## Setting the change in volume per atom of ZrO (P-62m) through the choice of pressure

The task is to find the pressure that puts the change in volume per atom of ZrO (P-62m) at -3.4 %, with a tolerance of 0.4 %. We calculate with TPSS, using VASP 6.6.1. The available settings are 5, 10, 15 and 20 GPa. There are no runs at any other setting.

The first run is at 5 GPa and gives -2.3 %. Too high at an extreme setting means the search can only move one way. The next run uses 15 GPa and returns -6.1 %. Draw a straight line through the last two points: it hits the target near 7.9 GPa. We take 10 GPa, the closest setting, and get -4.3 %. 5 GPa and 10 GPa are neighbouring settings, and the target of -3.4 % lies between their results. Neither result is within the tolerance, so no setting qualifies. The closest is 10 GPa, at -4.3 %. A straight line between the two results reaches -3.4 % at about 7.8 GPa.